We look for the strain along [001] under uniaxial stress that brings the density of TiGa (P4/mmm) to 6.17 g/cm³, to within 0.01 g/cm³, calculating with PBE in CP2K. Calculations were possible only at -2.4, -1.2, 0, +1.2 and +2.4 %.

Starting with -2.4 %, we get 6.21 g/cm³.

The value so far is too high. Since stretching a crystal usually lowers its density, the next setting should lie on the side that corrects this, so we try 0 %, which gives 6.17 g/cm³.

The result is within the tolerance, so the search is complete after two runs in total.